We determine the biaxial strain in the (001) plane at which NaNiO2 (C2/m) attains a density of 4.674 g/cm³ to within 0.010 g/cm³, using MACE-MPA-0 in MACE 0.3.16. No setting other than -1.5, -0.75, 0, +0.75 and +1.5 % can be sampled.

A first calculation at 0 % returns 4.591 g/cm³.

The value obtained so far is too low. It is known that stretching a crystal usually lowers its density, so the search moves to −1.5 % and obtains 4.694 g/cm³.

Since the results at −1.5 % and 0 % bracket the target, we run at −0.75 %, between them, and obtain 4.641 g/cm³.

The target of 4.674 g/cm³ is bracketed by the neighbouring settings −1.5 % and −0.75 %, and no setting lies in between. Of the two, −1.5 % comes closer with 4.694 g/cm³, still outside the tolerance. Linear interpolation suggests about −1.22 %.